Question: which pressure gives PdPb2 (I4/mcm) a lattice parameter a of 6.858 Å, to within 0.003 Å? Runs with VASP 6.6.1 at the PBEsol level settle it. We can run at 0, 0.5, 1 and 1.5 GPa and at no other setting.

The run at 0 GPa comes first and gives 6.877 Å. So far the result is too high, and pressure usually shortens the lattice parameters. The search therefore moves to 0.5 GPa, with 6.863 Å.

The step helped but fell short. A run further on, at 1 GPa, gives 6.850 Å. No setting meets the target. 0.5 GPa and 1 GPa are neighbouring settings whose results bracket 6.858 Å, but neither is within tolerance. The closest is 0.5 GPa, with 6.863 Å, and a straight line between the two reaches the target at about 0.69 GPa.